For ZnS (wurtzite), we search for the pressure at which the minimum direct gap equals 2.362 eV within 0.030 eV. All runs use PBEsol in GPAW 26.7.0. Runs are possible at 0, 4, 8 and 16 GPa, and at no other setting.

We start at 0 GPa and obtain 2.155 eV. We start at the end of the available settings, and the value comes out too low. The remaining settings all lie on one side, so we take 4 GPa next and find 2.355 eV. With this run the target 2.362 eV is met within the tolerance. The search is complete after two runs.